Question: at which biaxial strain in the (100) plane does the volume per atom of La2Ga5In5Co (I-4m2) reach 23.735 Å³, within 0.030 Å³? The answer is obtained from PET-OMat-S calculations in UPET. Calculations are available only at -1, -0.5, 0, +0.5 and +1 %.

At 0 %, the calculation yields 23.866 Å³. It is known that stretching a crystal usually gives it more volume. As the value so far is too high, the search continued with -1 %. The result was 23.609 Å³. By a linear estimate from the two latest runs, the target lies at about -0.51 %. The run is made at -0.5 %, the nearest possible setting, and gives 23.742 Å³. This is within the tolerance of the target, and the search ends.

Below, each run described above appears in the order it was made.

\begin{tabular}{lr}
\hline
strain (\%) & volume per atom (Å³) \\
\hline
0 & 23.866 \\
-1 & 23.609 \\
-0.5 & 23.742 \\
\hline
\end{tabular}